Formation energy among crystals that contain silicon

We have 10 crystals that contain silicon. We want one whose formation energy is -0.5610 eV/atom, give or take 0.0500 eV/atom. Candidates are calculated one by one with LDA in VASP. The table shows the volume per atom for every candidate, taken from earlier calculations.

<table>
<tr><th>candidate</th><th>structure</th><th>volume per atom (Å³)</th></tr>
<tr><td>Si3N4</td><td>P6_3/m</td><td>10.33</td></tr>
<tr><td>Si4Ge4SnC</td><td>R3m</td><td>19.83</td></tr>
<tr><td>ZnCu2SiSe4</td><td>I-42m</td><td>20.24</td></tr>
<tr><td>ZrTiSi4</td><td>Amm2</td><td>14.91</td></tr>
<tr><td>Ta2Nb2SiC3</td><td>R3m</td><td>12.31</td></tr>
<tr><td>TaNbSi</td><td>P3m1</td><td>16.91</td></tr>
<tr><td>NbNiSi</td><td>half-Heusler</td><td>14.46</td></tr>
<tr><td>ZrHfTi2Si4</td><td>Pm</td><td>15.48</td></tr>
<tr><td>MnSiSb2</td><td>P3m1</td><td>25.34</td></tr>
<tr><td>SiGe5N8</td><td>I-4</td><td>10.79</td></tr>
</table>

Earlier work on crystals that contain silicon helps here. In those crystals, the formation energy mostly rises as the volume per atom rises. So we pick candidates accordingly.

1. Start with Si3N4. The calculated formation energy is -1.4669 eV/atom.
2. The result is below the target. We move to TaNbSi, with a larger volume per atom of 16.91 Å³. Its result is -0.0458 eV/atom.
3. The last two results, joined by a straight line, point to a volume per atom of roughly 14.52 Å³. Next: NbNiSi (14.46 Å³), result -0.4431 eV/atom.
4. A smaller volume per atom should bring the value down. So we try Ta2Nb2SiC3, at 12.31 Å³. The result is -0.5717 eV/atom.

The search ends with Ta2Nb2SiC3, at -0.5717 eV/atom, after four runs.